Calculations with PBEsol in Quantum ESPRESSO, one candidate at a time, are used to find which of 13 crystals of space group Cmmm has a Fermi velocity of 2.9 ×10⁵ m/s, within 0.2 ×10⁵ m/s. The table below lists the volume per atom for each candidate, taken from earlier calculations.

| candidate | volume per atom (Å³) |
|---|---|
| TaSi | 15.35 |
| AlCo2Mo | 12.09 |
| TaNbMo2 | 16.33 |
| VW3 | 15.04 |
| HfTiC2 | 11.62 |
| MnFe3 | 10.80 |
| AlAu | 16.46 |
| CoRu | 12.40 |
| RhRu | 13.83 |
| Fe3Co | 11.03 |
| AlW | 15.08 |
| TaW | 16.47 |
| IrRu | 14.18 |

Earlier calculations on crystals of space group Cmmm show that the Fermi velocity mostly increases with the volume per atom. This rule, which we apply only to crystals of space group Cmmm, guides the choice.

Our first choice is IrRu, which gives 4.6 ×10⁵ m/s.

This is too high, so we turn to a crystal with a smaller volume per atom: AlCo2Mo, with 12.09 Å³. It gives 2.8 ×10⁵ m/s.

The result fits the target of 2.9 ×10⁵ m/s, so this is the crystal we wanted. In all, the search took two runs.